## Which biaxial strain in the (001) plane gives SrHfBi2Sb4 (P4/mmm) the volume per atom we want?

At which biaxial strain in the (001) plane does the volume per atom of SrHfBi2Sb4 (P4/mmm) reach 28.34 Å³, within 0.04 Å³? I answer this with PET-MAD-S 1.6 calculations in UPET 0.3.1. Runs are available at 0, +1, +2 and +3 % and at no other setting.

At 0 %, the first result is 28.08 Å³. The current result is too low. I use the fact that stretching a crystal usually gives it more volume to choose the side, and run +2 %. The result is 28.63 Å³. I fit a straight line to the last two runs and read off about +0.9 %. The run at +1 %, the nearest available setting, gives 28.36 Å³. This meets the target of 28.34 Å³ within the tolerance, and the search stops.